The task is to find the thickness of a film with (10-10) faces at which AlN (wurtzite) has a mean nearest-neighbour distance of 1.8448 Å, within 0.0020 Å. Calculations with PET-MAD-S 1.6, run in UPET 0.3.1, provide the answer. The available runs cover 8.1, 10.8, 13.5 and 16.2 Å and nothing in between.

Starting from 8.1 Å, the calculation gives 1.8169 Å.

The search began at one boundary of the settings, where the value proved too low. Moving to the only side left, it tries 13.5 Å and finds 1.8452 Å.

The value meets the target of 1.8448 Å within the tolerance. The search is complete after two runs.